Tuning the density of states near the Fermi level of TiAlPt2 (P4/mmm) by biaxial strain in the (001) plane

Find the biaxial strain in the (001) plane at which TiAlPt2 (P4/mmm) has a density of states near the Fermi level of 0.533 states/eV per atom, within 0.010 states/eV per atom. The runs use r2SCAN in VASP. The search is restricted to -3, -2, -1 and 0 %, since no other settings can be run.

Run 1, at −1 %, gives 0.613 states/eV per atom. Too high. A single run does not tell the direction, so we try 0 % as well and get 0.686 states/eV per atom. Drawing a straight line through the last two points puts the target near −2.1 %. We run the nearest setting, −2 %, and get 0.533 states/eV per atom. This matches 0.533 states/eV per atom within the tolerance, which ends the search.